At which biaxial strain in the (110) plane does the mean nearest-neighbour distance of Cd2SO (P4/mmm) come to 2.529 Å, within 0.002 Å? Calculations with r2SCAN in the unnamed plane-wave code are used to answer this. Calculations are available only at the following settings: -1, -0.5, 0, +0.5 and +1 %.

Starting at 0 %, the result is 2.517 Å.

It is known that stretching a crystal usually moves its atoms apart. With the current value too low, the next run therefore uses +1 % and returns 2.542 Å.

On a straight line through the two latest runs, the target falls at about +0.48 %. At +0.5 %, the nearest setting, the value is 2.530 Å.

As this falls within the tolerance, the search is complete.